For ZrSe2 (single layer), the share of Se replaced by S giving a mean nearest-neighbour distance of 2.5459 Å (within 0.0040 Å) is determined by a series of PET-OMAD-S runs in UPET. No settings other than 0, 33.3, 66.7, 83.3 and 100 % were considered in the runs.

A first run at 0 % gives 2.6745 Å.

A value that is too high was obtained in the first run, which used the extreme setting. Only one side is therefore left, and 66.7 % is run next, giving 2.5704 Å.

Linear estimation from the last two results gives about 82 %. At 83.3 %, the nearest setting available, 2.5588 Å is obtained.

The last step went the right way but not far enough, so 100 %, further on, is tried next. It gives 2.5484 Å.

The target of 2.5459 Å is met within the tolerance, and the search is stopped.